### Search over biaxial strain in the (100) plane for a target mean nearest-neighbour distance in Ti2Fe4SnC (P4/mmm)

The question here is at which biaxial strain in the (100) plane the mean nearest-neighbour distance of Ti2Fe4SnC (P4/mmm) reaches 2.361 Å, within 0.006 Å. We answer it with calculations using r2SCAN in the unnamed code. Calculations are available only at the following settings: -3.6, -2.4, -1.2 and 0 %.

The first run, at 0 %, gives 2.435 Å. We know that stretching a crystal usually moves its atoms apart. With the value too high, the next run uses -2.4 % and gives 2.377 Å. A linear estimate from the last two runs puts the target near -3.1 %. We use the closest available setting, -3.6 %, and get 2.348 Å. The closest result is 2.348 Å, obtained with -3.6 %. That setting and its neighbour form the pair -3.6 % and -2.4 %, whose results bracket 2.361 Å without either falling within the tolerance. A straight line between them meets the target at approximately -3.1 %.